NaMgSb (P4/nmm): volume per atom controlled by strain along [110] under uniaxial stress

For NaMgSb (P4/nmm), the strain along [110] under uniaxial stress is sought at which the volume per atom equals 27.077 Å³ within 0.020 Å³. All runs use PBEsol in GPAW 26.7.0. Of all possible settings, only -2, -1, 0, +1 and +2 % are covered by calculations.

At 0 %, the starting point, the result is 26.875 Å³. At this point the value is too low. From physics, stretching a crystal usually gives it more volume, so +1 % comes next, with a result of 26.980 Å³.

On a straight line through the previous two results the target falls at about +1.9 %. Running at +2 %, the nearest setting, gives 27.089 Å³. Here the result is close enough to 27.077 Å³ to fall within the tolerance, which ends the search.